Which biaxial strain in the (010) plane brings the mean nearest-neighbour distance of Cd2As3I (C2/c) to a set value?

At which biaxial strain in the (010) plane does the mean nearest-neighbour distance of Cd2As3I (C2/c) reach 2.614 Å, within 0.001 Å? You answer this with r2SCAN calculations in VASP. Only the settings -1, 0, +1 and +2 % are available for runs.

You start at 0 % and obtain 2.608 Å.
The current value is too low. From physics we know that stretching a crystal usually moves its atoms apart, so +1 % is the sensible next choice. It yields 2.614 Å.
The value is within the tolerance, and the search ends after two runs.